For CdMoSiO6 (P312), the aim was to find the strain along [1-100] under uniaxial stress at which the minimum direct gap came to 2.17 eV, to within 0.01 eV. This was done by calculations with TPSS, using VASP. The atomic positions and cells had been relaxed with PBEsol before the present calculations were made. No settings other than 0, +1.2, +2.4 and +3.6 % could be used for the runs.

A first run was made at +1.2 %. It gave 2.19 eV.

The value was too high. Since one run alone did not indicate the direction, a second one followed at +2.4 %, giving 2.17 eV. This result met the target of 2.17 eV within the tolerance, which ended the search after two runs.